Among 11 crystals that contain yttrium, I searched for a maximum zone-centre phonon frequency without LO shift of 1143 cm⁻¹ within 20 cm⁻¹, running PET-OMAD-S in UPET 0.3.1 for one candidate at a time.

The mean nearest-neighbour distance of each candidate is known from earlier calculations:

```
candidate,structure,mean nearest-neighbour distance (Å)
YMg2AsC,P4mm,2.36
YRh,CsCl type,2.93
YGaN2,I-42d,2.05
YS,rock salt,2.73
YSc2AlN4,R3m,2.21
YIn2N3,Immm,2.33
Y2Sc3GaN6,R3,2.09
Y3Sc2GaN6,P3m1,2.30
Y2GaBN4,P3m1,1.91
YScIn2N4,Pm,2.30
YAlGa2N4,I-4m2,2.03
```

Earlier results for crystals that contain yttrium show that those with a larger mean nearest-neighbour distance mostly have a lower maximum zone-centre phonon frequency without LO shift. That guides the choice here. YAlGa2N4 first: 703 cm⁻¹. Below target, so the next candidate has a smaller mean nearest-neighbour distance: Y2GaBN4 at 1.91 Å. It gives 1146 cm⁻¹. That is close enough to 1143 cm⁻¹ to be within the tolerance, so this crystal is the one sought.